## Tuning the strain along [100] under uniaxial stress to reach a chosen minimum direct gap in YTaO4 (C2/m)

Take YTaO4 (C2/m). We change its strain along [100] under uniaxial stress until the minimum direct gap is 4.384 eV, within 0.007 eV. The calculations are PBE, done in Quantum ESPRESSO. There are runs at -3, -2, -1 and 0 %. Those are the only settings we can use.

First try: -3 %. That gives 4.247 eV. At the extreme setting used first, the computed value is too low. The remaining settings lie on a single side, and -2 % is taken next. It gives 4.304 eV.

The last two runs define a straight line. That line reaches the target around -0.6 %. So we go to -1 %, which gives 4.355 eV. Use the last two points for a linear estimate. That gives about -0.4 %. The available setting nearest to it is 0 %, with 4.386 eV. This is close enough to 4.384 eV. We are done, after four runs.